**The minimum direct gap of crystals of space group Cm and the search for a wanted value**

Which of 11 crystals of space group Cm has a minimum direct gap of 2.03 eV, within 0.10 eV? To answer this, AM05 calculations are run in SIESTA 5.4.2 on one candidate after another. Before these calculations, the structures were relaxed with a different method, PBEsol.

The following table gives the mean atomic mass of each candidate, which is known beforehand.

```
candidate,mean atomic mass (u)
ScAl2GaN4,28.1
AlGaIn3P5,59.6
LiAgF2,38.2
Zn5Se2S3,58.1
Ge2Bi2Te5,133.5
TaNbO5,50.6
Mg3Cd3Se2S4,58.0
Cs4LiV2AgO8,54.8
Si3Ge,39.2
Cd5HgS6,79.6
AlGa2N3,34.7
```

Earlier results for crystals of space group Cm indicate that a higher mean atomic mass mostly goes together with a smaller minimum direct gap. The choice of candidates was based on this. Starting with TaNbO5, the calculated minimum direct gap is 2.76 eV. With the result too high, AlGaIn3P5 is chosen next for its higher mean atomic mass of 59.6 u. It gives 1.32 eV. The last two results define a straight line that reaches the target at a mean atomic mass of about 55.2 u. Of the candidates not yet calculated, Cs4LiV2AgO8 (54.8 u) is closest, and its result is 3.21 eV. As this is above the target, the next candidate is Zn5Se2S3, whose mean atomic mass of 58.1 u is higher. Its calculation yields 1.98 eV. The result agrees with the target of 2.03 eV within the tolerance, and the search among the crystals ends here.